# Which of the crystals of three elements has the Debye temperature we are after?

Using SevenNet-l3i5 in SevenNet 0.13.0, we look for a crystal with a Debye temperature of 414.12 K, within 10.00 K, among 10 crystals of three elements. The candidates are calculated one by one. From earlier calculations we already know the mean nearest-neighbour distance of every candidate. Here they are:

```
candidate,structure,mean nearest-neighbour distance (Å)
ThPdSn,half-Heusler,2.947
Si5Ge6Pb,Cm,2.447
Si3Pb3N8,R3,1.851
Y6AlN7,C2/m,2.319
TaNbMo2,P2/m,2.771
Pd3Bi2O2,R-3m,2.333
Hf4TiN5,R-3m,2.237
MgGeO2,R-3m,2.202
VWO5,Cc,1.846
CaSn2Pb,P4/mmm,3.427
```

To choose the next candidate, we use a trend seen in earlier results for crystals of three elements: those with a larger mean nearest-neighbour distance mostly have a lower Debye temperature.

Our first run is for Pd3Bi2O2, which gives 189.44 K. That is too low, so the next candidate should have a smaller mean nearest-neighbour distance: VWO5, with 1.846 Å. It gives 446.96 K. A straight line through the last two results puts the target at a mean nearest-neighbour distance of about 1.908 Å. Of the remaining candidates, Si3Pb3N8 (1.851 Å) comes nearest, and it gives 323.73 K. This is where the search stops without a match. Going by the results so far and the rule we used to pick candidates, the crystal we want should have a mean nearest-neighbour distance between 1.846 Å and 1.851 Å. None of the untried candidates falls in that window. The closest we got was VWO5, with 446.96 K.